**Which biaxial strain in the (001) plane gives AlGaCu2O4 (Pnnm) the wanted band gap**

I want the biaxial strain in the (001) plane at which AlGaCu2O4 (Pnnm) has a band gap of 1.782 eV, to within 0.020 eV. To find it, I run PBE calculations in GPAW 26.7.0. I took the crystal structures from earlier relaxations with PBEsol. Only the following settings can be computed: -4.5, -3, -1.5 and 0 %.

A first run at 0 % yields 1.506 eV. Starting from the extreme setting gave a value that is too low, so I move inward to -3 %. The result is 1.777 eV. This satisfies the tolerance, so no further run is needed.